**Finding the biaxial strain in the (110) plane at which LiInO (P4/mmm) reaches a target strain normal to the plane**

Which biaxial strain in the (110) plane gives LiInO (P4/mmm) a strain normal to the plane of -0.7 %? We accept results within 0.2 %. The calculations use SIESTA 5.4.2 with LDA. We can only run the calculation at -1.6, -0.8, +0.8 and +1.6 %. No other settings are available.

We start at +1.6 %. The result is -1.5 %. So far the result is too low. Because a crystal that is stretched in a plane usually gets thinner across it, the next setting is -0.8 %. It gives 0.8 %.

By a straight line through the last two runs, the target lies near +0.77 %. The nearest setting is +0.8 %. It yields -0.8 %. This is close enough to -0.7 %. The search ends after three runs.